Among 11 crystals of space group Pmm2 that contain platinum, the one with a Debye temperature of 270 K is to be found, to within 4 K. The candidates are calculated one at a time in SevenNet with SevenNet-0.

From earlier calculations, the volume per atom is already available for every candidate. These values are shown below.

```
candidate,volume per atom (Å³)
Fe3Co4Ni4Pt,11.393
Ni2PdPt,13.245
Fe3Co4Pd4Pt,13.228
Fe2Co2Ni3Pt,11.667
CoNi2Pt,12.155
MnCoNiPt,12.247
NiCu5AgPt,12.924
MnNi2Pt,12.571
Fe2CoNi2Pt3,12.873
AgAuPt2,16.679
MnFeCo2Pt4,13.834
```

Earlier results for crystals of space group Pmm2 that contain platinum show that those with a larger volume per atom mostly have a lower Debye temperature. This is used to guide the choice of the next candidate.

The first candidate is MnFeCo2Pt4, for which a Debye temperature of 241 K is obtained. The result lies below the target. For this reason Fe2CoNi2Pt3 is taken next, as its volume per atom is smaller (12.873 Å³). A value of 270 K is obtained. With this crystal the target is reached, so no further candidates need to be calculated.